LDA calculations in GPAW, one candidate at a time, are used to find which of 10 crystals of space group I4/mcm has a band gap of 0.531 eV to within 0.100 eV. Before the calculations, each structure was relaxed using PBEsol. Each candidate's mean atomic mass is known in advance, as follows:

\begin{tabular}{lr}
\hline
candidate & mean atomic mass (u) \\
\hline
CuBi2 & 160.50 \\
AuPb2 & 203.79 \\
ZnSnTe2 & 109.82 \\
CaBe2N2 & 17.22 \\
SrBe2N2 & 26.73 \\
BaBe2N2 & 36.67 \\
SrHfO3 & 62.82 \\
Nb2B & 65.54 \\
GaTlSe2 & 108.01 \\
GaInO3 & 46.51 \\
\hline
\end{tabular}

In earlier results for crystals of space group I4/mcm, mean atomic mass and band gap mostly move in opposite directions: a higher mean atomic mass goes with a smaller band gap. The next candidate is chosen on that basis. First candidate: BaBe2N2, band gap 1.177 eV. To bring the value down, Nb2B is chosen for its higher mean atomic mass (65.54 u). Result: 0.000 eV. A straight line through the last two results puts the target at a mean atomic mass of about 52.52 u. Nearest remaining: GaInO3 (46.51 u), which gives 0.505 eV. This crystal matches the target within the tolerance, which ends the search after three runs.